Out of 10 films with (11-20) faces that contain selenium, I wanted one whose minimum direct gap came to 0.608 eV within 0.080 eV. I ran PBEsol calculations in VASP, one candidate after another.

Values of mean nearest-neighbour distance for all candidates were available from earlier calculations, as follows:

| candidate | crystal structure | film | mean nearest-neighbour distance (Å) |
|---|---|---|---|
| MgCdSe2(11-20) | P3m1 | 6.4 Å | 2.5481 |
| MgSnPbSe3(11-20) | P3m1 | 6.2 Å | 2.6650 |
| HgSe(11-20) | wurtzite | 6.5 Å | 2.6032 |
| Sn2TeSe(11-20) | R-3m | 8.7 Å | 2.8229 |
| Zn4CdTe2Se3(11-20) | R3m | 4.2 Å | 2.4499 |
| MgCd2Te2Se(11-20) | P3m1 | 6.7 Å | 2.6622 |
| ZnCd2Te2Se(11-20) | P3m1 | 8.8 Å | 2.6026 |
| Y3Al3Se2O7(11-20) | – | 8 Å, Se at the surface | 2.0096 |
| Zn2SeS(11-20) | R3m | 3.9 Å | 2.2778 |
| Mg4TeSeS2(11-20) | P3m1 | 6.3 Å | 2.4531 |

Among films with (11-20) faces that contain selenium, earlier results showed mean nearest-neighbour distance and minimum direct gap mostly moving in opposite directions: a larger mean nearest-neighbour distance usually meant a smaller minimum direct gap. This guided the choice.

1. The first candidate was Zn4CdTe2Se3(11-20), and its minimum direct gap came out as 2.322 eV.
2. That was too high, so I took a crystal with a larger mean nearest-neighbour distance next: Sn2TeSe(11-20), with a mean nearest-neighbour distance of 2.8229 Å. It gave 0.592 eV.

Since that was close enough to 0.608 eV, this crystal was the one sought.